The aim was to identify, among 13 films with (100) faces, a crystal whose ionisation energy is 5.344 eV to within 0.100 eV, with each candidate calculated in turn by LDA in VASP 6.6.1.

Earlier calculations provide the mean nearest-neighbour distance for every candidate, as summarized below.

```
candidate        crystal structure                     film  mean nearest-neighbour distance (Å)
HfO2(100)                 P4_2/nmc                    8.8 Å                                2.033
Sr2HfTiO6(100)                I4/m                    8.3 Å                                2.023
Ga3InO6(100)                     –  12 Å, In at the surface                                1.863
HfTiO4(100)                P-42_1m                    4.7 Å                                1.846
TaNbO5(100)                 Pmn2_1                    9.5 Å                                1.886
Hf3Sn2O10(100)                   –   9 Å, Sn at the surface                                2.062
Sc2InN3(100)                  C2/m                    9.5 Å                                2.152
Sc3Ga2N5(100)                 C2/m                   13.9 Å                                2.057
Zr2Hf3O10(100)                   –   9 Å, Zr at the surface                                2.044
NaAg2SbS4(100)               I-42m                    9.1 Å                                2.398
Au4S3O3(100)                    C2                   12.9 Å                                2.083
Li3AlGa2O6(100)               C2/m                    8.6 Å                                1.893
TiSnO4(100)                  I-4m2                    3.8 Å                                1.888
```

Earlier results for films with (100) faces show that those with a larger mean nearest-neighbour distance mostly have a lower ionisation energy. This guides the choice among the candidates.

The first candidate is Sc3Ga2N5(100), with a calculated ionisation energy of 5.031 eV. Since the result falls short of the target, we moved to a smaller mean nearest-neighbour distance and calculated Sr2HfTiO6(100) (2.023 Å), obtaining 6.478 eV. On a linear estimate, the target should be met at a mean nearest-neighbour distance near 2.050 Å. Zr2Hf3O10(100), with a mean nearest-neighbour distance of 2.044 Å, is the nearest of the remaining crystals and gives 5.298 eV. This crystal is therefore the one that was looked for, and the search ends after three runs.